We want to find, among 8 crystals that contain mercury, a crystal with a mean nearest-neighbour distance of 2.4561 Å, allowing 0.0100 Å either way. The mean nearest-neighbour distance is calculated for one candidate after another with r2SCAN50 in VASP. Each candidate's mean atomic mass is known in advance and appears in the table.

| candidate | structure | mean atomic mass (u) |
|---|---|---|
| Hg3PbTe4 | P-43m | 164.92 |
| ZnHg3Te4 | P-43m | 147.19 |
| GaHgSbTe | R3m | 129.92 |
| MgHgSn2As4 | I-4 | 95.25 |
| GaHgSbSe | R3m | 117.76 |
| GaHgSbS | R3m | 106.03 |
| HgTe | zinc blende | 164.09 |
| MgHg3Te4 | P-43m | 142.06 |

Earlier results tell us something helpful about crystals that contain mercury: those with a higher mean atomic mass mostly have a larger mean nearest-neighbour distance. We let this guide the search.

To begin, we take ZnHg3Te4, which gives 2.7127 Å. The result is above the target. Following the rule of thumb, we move to a lower mean atomic mass and choose GaHgSbS (106.03 u), which gives 2.4498 Å. This crystal matches the target closely enough, and the search is complete.